For Pd (fcc), the thickness of a film with (001) faces is sought at which the mean nearest-neighbour distance comes to 2.7172 Å, with a tolerance of 0.0020 Å. Each run is an EAM calculation in LAMMPS. Calculations are available only at 5.9, 9.8, 13.8 and 17.7 Å.

The initial run is made at 5.9 Å and gives 2.6883 Å.
A value that is too low at the extreme setting of the range leaves only one direction open. The search continued with 13.8 Å and obtained 2.7158 Å.
This lies within the tolerance, and the search ends after two runs.